Finding the thickness of a film with (110) faces that gives HgSe (zinc blende) the wanted electron affinity

We want to find the thickness of a film with (110) faces at which HgSe (zinc blende) has an electron affinity of 4.894 eV, give or take 0.040 eV. To find it, we run LDA in GPAW. Before these calculations, the crystal structures had already been relaxed with r2SCAN. The set of possible runs is limited to 4.3, 6.5, 8.7 and 10.9 Å.

We start at 8.7 Å and get 5.005 eV. That's too high, but one run doesn't tell us which way to go, so we try 4.3 Å next. It gives 4.516 eV. Somewhere between 4.3 Å and 8.7 Å the target must be reached, so we try 6.5 Å next and get 4.913 eV. That is within the tolerance, so the search ends here, after three runs.